## Which of the crystals of space group P-4m2 has the wanted mean nearest-neighbour distance

From 10 crystals of space group P-4m2, find one with a mean nearest-neighbour distance of 2.69 Å, to within 0.03 Å. Candidates are calculated singly with WC in Quantum ESPRESSO.

For all candidates, the mean atomic mass is given below:

| candidate | mean atomic mass (u) |
|---|---|
| ZnCdO2 | 52.45 |
| MgZnSe2 | 61.91 |
| GaAlSb2 | 85.06 |
| LiAgSnSb2 | 95.41 |
| ZrHfO4 | 55.62 |
| MgZnO2 | 30.42 |
| TiAlSb2 | 79.59 |
| GaAlAs2 | 61.64 |
| LuNbO4 | 55.31 |
| ZrHfSe4 | 97.60 |

Since earlier results for crystals of space group P-4m2 mostly pair a higher mean atomic mass with a larger mean nearest-neighbour distance, this trend directs the search.

For MgZnSe2, the first candidate, the calculation gives 2.48 Å. To bring the value up, TiAlSb2 is taken next, since its mean atomic mass is higher (79.59 u). The result is 2.68 Å. Match found. The search is complete after two runs.